Among 12 crystals that contain selenium, which one has a longitudinal speed of sound equal to 2.738 km/s, to within 0.090 km/s? We answer this by calculating the longitudinal speed of sound of candidates in turn, using MACE-MPA-0 in MACE.

The known mean atomic masses of the candidates are these.

| candidate | structure | mean atomic mass (u) |
|---|---|---|
| GeSnPb2Se4 | P4/mmm | 115 |
| Cu2GeSe3 | Cm | 73 |
| Pb5Se3S2 | C2/m | 134 |
| Be3HgSeS3 | P3m1 | 50 |
| Mg3Hg2Se5 | I-4m2 | 87 |
| Mg2BeSeS2 | P3m1 | 33 |
| Ca3SnSe4 | Pmmm | 69 |
| FeSeS | Pmn2_1 | 56 |
| MgZnHg2Se4 | Pmm2 | 101 |
| MgZnSe2 | R3m | 62 |
| PdPtSe4 | P2_1/c | 103 |
| HgSe | wurtzite | 140 |

Previous results for crystals that contain selenium suggest that a higher mean atomic mass generally accompanies a lower longitudinal speed of sound. The choice of candidate is guided by this.

1. Starting with Cu2GeSe3, the calculation gives 3.702 km/s.
2. Since the value is too high, we choose PdPtSe4, with a higher mean atomic mass of 103 u, and obtain 3.688 km/s.
3. The result is above the target. The next candidate should have a higher mean atomic mass, and Pb5Se3S2, at 134 u, gives 3.145 km/s.
4. To bring the value down, we move to HgSe, whose mean atomic mass of 140 u is higher. Its result is 2.753 km/s.

That matches the target of 2.738 km/s, so this crystal is the one sought.